Finding the biaxial strain in the (0001) plane for a target band gap in MoTe2 (P6_3/mmc)

At which biaxial strain in the (0001) plane does the band gap of MoTe2 (P6_3/mmc) come to 0.948 eV, within 0.020 eV? This is answered with calculations in GPAW 26.7.0, using HSE06@PBE. The structures used here were not relaxed with the same method. Their relaxation had been done with rev-vdW-DF2. We can run calculations at the following settings only: 0, +1.5, +3 and +4.5 %.

The first setting tried is 0 %. The calculation gives 1.061 eV. With the starting setting at the edge of what is available and its result above the target, the search can only proceed in one direction. It moves to +3 %, where the calculation returns 0.935 eV. The result falls inside the tolerance. The search is complete.